Search of crystals of four elements for a specified value of effective hole mass

Among 13 crystals of four elements, which one has an effective hole mass of 1.6 mₑ, to within 0.1 mₑ? Candidates are calculated one after the other with PBEsol in VASP.

The minimum direct gap of each candidate is known from earlier calculations and is listed below.

| candidate | minimum direct gap (eV) |
|---|---|
| Sc2Al3Ga3N8 (Pm) | 2.8 |
| CsNaPb2Br6 (P4/mmm) | 1.5 |
| Sc3Al4GaO12 (R3) | 4.6 |
| CaMg2CdS4 (Cm) | 2.6 |
| ZrTiN2O (Cm) | 1.5 |
| LaNbSn2O6 (R-3) | 2.4 |
| Zn5TeSe3S (Imm2) | 1.0 |
| NbAlSn2O6 (Amm2) | 1.5 |
| ZrTiPb2O6 (Imm2) | 2.7 |
| BaCaCu4O4 (I-4m2) | 1.6 |
| Ba3SrHf2O8 (Amm2) | 3.6 |
| AlGaHgTe4 (I-4) | 1.1 |
| Mg2CdSeS2 (Cmc2_1) | 2.3 |

In earlier results for crystals of four elements, those with a larger minimum direct gap have mostly shown a larger effective hole mass. The search makes use of this relation when selecting candidates.

For NbAlSn2O6, the first crystal considered, the calculation gives 0.5 mₑ. As the result is too low, a candidate with a larger minimum direct gap is taken next. For ZrTiPb2O6 (2.7 eV), the calculation gives 0.5 mₑ. Being below the target, this result points to a crystal with a larger minimum direct gap. Ba3SrHf2O8, whose minimum direct gap is 3.6 eV, gives 1.6 mₑ. This crystal meets the criterion, and no further candidates need to be examined.